This entry searches 15 crystals that contain zinc for one whose Debye temperature is 564.23 K to within 10.00 K. Candidates are calculated one after another with PET-MAD-S 1.6+D3(BJ), using UPET.

Earlier calculations have already provided the mean nearest-neighbour distance of every candidate, summarised in the table that follows.

| candidate | structure | mean nearest-neighbour distance (Å) |
|---|---|---|
| Zn2Cd2SeS3 | Pmm2 | 2.42 |
| ZnTe | P6_222 | 2.67 |
| ZnSe | R3m | 2.44 |
| Ba5Sr3Zn4S12 | Pm | 2.59 |
| Zn2GaCuS4 | I-42m | 2.29 |
| ZnTe | R3m | 2.63 |
| ZnCu2SiSeS3 | Cm | 2.22 |
| ZnHgSeS | R3m | 2.44 |
| ZnGeN2 | R3m | 1.86 |
| Zr2Zn4SiGeN8 | P1 | 1.88 |
| ZnCdSb3I | Cc | 2.70 |
| Zn2GeSe2S2 | P-42m | 2.31 |
| Zn3HgTe2Se2 | Pmm2 | 2.54 |
| ZnS | R3m | 2.32 |
| ZnCd3TeS3 | R3m | 2.46 |

The choice is guided by earlier results for crystals that contain zinc, in which the Debye temperature mostly falls as the mean nearest-neighbour distance rises. The search opens with ZnS, for which the result is 350.54 K. As the result is too low, the search moves to a smaller mean nearest-neighbour distance and takes ZnGeN2 (1.86 Å), which comes out at 566.68 K. With this the result falls inside the tolerance, which identifies the crystal that was looked for.